This section describes a search among 12 crystals that contain lanthanum for a band gap of 3.46 eV (tolerance 0.10 eV). Candidates were calculated sequentially with PW91 in SIESTA 5.4.2. The crystal structures had previously been relaxed with PBE.

The candidates and their known mean atomic mass are as follows.

| candidate | structure | mean atomic mass (u) |
|---|---|---|
| LaScAl2O6 | P-3m1 | 33.4 |
| LaLu2AlO6 | Amm2 | 61.2 |
| La4Ti3O12 | R-3 | 46.9 |
| LaScGaN3 | P3m1 | 49.3 |
| La2FeSiO6 | P-1 | 45.8 |
| LaYSc2O6 | P-6m2 | 41.4 |
| La2MnCoSi2 | P-4m2 | 74.6 |
| LaSc2AlO6 | R3 | 35.2 |
| Ba2LaIrO6 | Fm-3m | 70.2 |
| La2AgAu4Pb | R-3m | 172.6 |
| La2AlCo2As | P4mm | 82.9 |
| LaYSc2O6 | P-3m1 | 41.4 |

Earlier results for crystals that contain lanthanum show that those with a higher mean atomic mass mostly have a smaller band gap, and this trend was used to guide the choice of candidates.

The calculation for La2AlCo2As, the first candidate, gives 0.00 eV.

As the result falls short of the target, we turned to LaScAl2O6, whose mean atomic mass is lower (33.4 u). The calculated value is 3.50 eV.

The search thus ends with this crystal, whose value agrees with the target of 3.46 eV within the tolerance.